We search for the pressure that brings the lattice parameter a of Cu3Ag3SnSb (Pmm2) to 4.46 Å, within 0.01 Å, using PBE calculations in VASP. Runs can be made at 0, 4, 8 and 16 GPa and at no other settings.

The first run, at 0 GPa, gives 4.54 Å.

Because pressure usually shortens the lattice parameters, a value that is too high points to the next setting, 4 GPa. It gives 4.50 Å.

Fitting a straight line to the last two runs puts the target near 8.0 GPa. At 8 GPa, the nearest available setting, the result is 4.46 Å.

The result is within tolerance, which ends the search after three runs.